Target: a formation energy of −1.8337 eV/atom, within 0.0900 eV/atom. Candidates: 13 crystals of space group P-1. Method: PBE in VASP, one candidate at a time. For each candidate, the volume per atom is known from earlier calculations. The table shows these values.

\begin{tabular}{lr}
\hline
candidate & volume per atom (Å³) \\
\hline
BiSbAs2O10 & 14.84 \\
ZrTi2NbO8 & 11.65 \\
Li3AlMo2As2O14 & 11.60 \\
ZrTiSiSnO8 & 11.04 \\
Li3GaMo2As2O14 & 11.85 \\
CoCuP4 & 14.66 \\
MgAs2H4O8 & 12.38 \\
Sc2AlGaN4 & 10.43 \\
Cr3SnAs7 & 21.85 \\
SiGeS4O12 & 13.19 \\
Bi3AsO7 & 14.76 \\
LiMn2CuO4 & 11.99 \\
Li3InMo2As2O14 & 12.50 \\
\hline
\end{tabular}

For crystals of space group P-1, earlier results link the two properties. Those with a larger volume per atom mostly have a higher formation energy. The next candidate is chosen on this basis. The search begins with CoCuP4, which gives −0.2271 eV/atom. Above the target, so we move to a smaller volume per atom. ZrTiSiSnO8 has 11.04 Å³ and gives −2.5656 eV/atom. By a straight line through the last two points, the target lies at a volume per atom near 12.17 Å³. We pick LiMn2CuO4, with 11.99 Å³. It gives −1.4613 eV/atom. A straight line through the last two results points to a volume per atom of about 11.67 Å³. So ZrTi2NbO8, with 11.65 Å³, is next. This gives −3.0027 eV/atom. This falls short. The next candidate, Li3GaMo2As2O14, has a larger volume per atom of 11.85 Å³. Its result is −1.8086 eV/atom. This crystal meets the target of −1.8337 eV/atom. The search ends here.